**Searching films that contain calcium for a desired surface energy**

Among 10 films that contain calcium, we look for one with a surface energy of 0.43 J/m², within 0.03 J/m², calculating the surface energy with MACE-MPA-0 in MACE for one candidate at a time.

Each candidate's mean nearest-neighbour distance is already available from earlier calculations, and we list these values here.

```
candidate       crystal structure    film  mean nearest-neighbour distance (Å)
CaNiAgP2(100)               I-4m2   8.1 Å                               2.4412
CaPd2Si2(100)              I4/mmm   4.2 Å                               2.5196
Ca3AsN(001)                  Pnma  10.0 Å                               2.4779
CaLi2SiO4(100)              I-42m  10.0 Å                               1.8157
Ca4P2O(100)                I4/mmm   6.7 Å                               2.5424
CaRuO3(100)                  Pnma  11.1 Å                               2.0447
CaCuSb(11-20)            P6_3/mmc   4.4 Å                               2.6619
CaEu(11-20)               WC type   7.8 Å                               3.9044
CaSn(010)                    Cmcm  17.2 Å                               3.1361
CaSnO3(11-20)                 R-3   8.3 Å                               2.1029
```

Among films that contain calcium, a larger mean nearest-neighbour distance has mostly gone together with a lower surface energy in earlier results. This trend guides which candidate we try next.

The first candidate is Ca4P2O(100), with a surface energy of 0.82 J/m².

Being above the target, this calls for a candidate with a larger mean nearest-neighbour distance. CaEu(11-20), at 3.9044 Å, gives 0.43 J/m².

That result lies within the tolerance, which makes this crystal the one sought. The search took two runs in total.